Calculations with r2SCAN+rVV10 in VASP were used to find the strain along [010] under uniaxial stress at which the volume per atom of PbTeO3 (P2_1/m) is 17.012 Å³, within 0.006 Å³. Only -2, -1, 0, +1 and +2 % can be run, and nothing in between.

At +1 % the result is 17.057 Å³. Current result: too high. Stretching a crystal usually gives it more volume, so the correction points one way, and 0 % is the next run. It gives 17.026 Å³. The change was in the right direction but too small. A run at -2 % gives 16.949 Å³. With the target between the values at -2 % and 0 %, a run at -1 % gives 16.996 Å³. The search ends without a setting inside the tolerance. 17.012 Å³ lies between the results of the neighbouring settings -1 % and 0 %. Of the two, 0 % is closer, with 17.026 Å³. Drawing a straight line between both results gives about -0.5 % at the target.